Finding the biaxial strain in the (001) plane that gives In4SbAsP2 (P-4m2) a chosen strain normal to the plane

We want the biaxial strain in the (001) plane that brings the strain normal to the plane of In4SbAsP2 (P-4m2) to -1.177 %. A deviation of up to 0.200 % is accepted. The runs use PW91, in GPAW. The available settings are -1.5, -0.75, +0.75 and +1.5 %. No others can be run.

Run one, at -1.5 %, returns 1.565 %. The current value is too high. It is known that a crystal that is stretched in a plane usually gets thinner across it. This points towards +0.75 %, which gives -0.790 %. We have not gone far enough. The next run is at +1.5 %, a step further on. It returns -1.596 %. We stop here with no setting found. Between the neighbours +0.75 % and +1.5 %, the results straddle -1.177 %. Neither is within the tolerance. +0.75 % is nearest, giving -0.790 %. A straight line through both results hits the target at around +1.11 %.